Reaching a set band gap in As4P3Br3 (single layer) by adjusting the strain along a shortest lattice vector under uniaxial stress

Which strain along a shortest lattice vector under uniaxial stress brings the band gap of As4P3Br3 (single layer) to 1.61 eV, give or take 0.02 eV? The answer comes from HSE06@PBE calculations in GPAW 26.7.0. The geometries come from an earlier relaxation with PBE. The data set covers -2.4, -1.2, 0, +1.2 and +2.4 % and no intermediate settings.

The first run, at +2.4 %, gives 1.34 eV. A first run at the edge of the range gave a value that was too low. Because settings remain on one side only, +1.2 % is tried next. It gives 1.44 eV.

Following a straight line through the last two points, the target should be reached near -0.8 %. At -1.2 %, the closest available setting, the result is 1.61 eV. This is within the tolerance, so the search ends here.